This search aims to find which of 11 crystals of space group P-3m1 that contain nitrogen reaches an elastic constant C33 of 294.1 GPa, to within 10.0 GPa. The calculations use PET-MAD-S 1.6 in UPET 0.3.1, one crystal after another.

Each candidate's volume per atom has been calculated before, and those values are collected below.

<table>
<tr><th>candidate</th><th>volume per atom (Å³)</th></tr>
<tr><td>Sc2AlN3</td><td>10.26</td></tr>
<tr><td>HfMoN2</td><td>11.08</td></tr>
<tr><td>Sc2InN3</td><td>11.69</td></tr>
<tr><td>TiMoN2</td><td>9.90</td></tr>
<tr><td>ZrMoN2</td><td>11.26</td></tr>
<tr><td>NbMo2N3</td><td>10.28</td></tr>
<tr><td>Ti3WN4</td><td>9.87</td></tr>
<tr><td>YAl2N3</td><td>10.32</td></tr>
<tr><td>Nb3Mo3C2N4</td><td>10.71</td></tr>
<tr><td>Hf6CN5</td><td>11.78</td></tr>
<tr><td>Nb4Al2CN</td><td>14.28</td></tr>
</table>

In earlier calculations on crystals of space group P-3m1 that contain nitrogen, a larger volume per atom has mostly been accompanied by a lower elastic constant C33, which gives the search a sensible direction.

To start with, HfMoN2 is calculated and gives 550.4 GPa.

Since the value is above the target, the search moves to a crystal with a larger volume per atom, namely Nb4Al2CN (14.28 Å³), which gives 295.4 GPa.

The result sits close enough to the target to settle the matter, and the search ends with this crystal after two runs.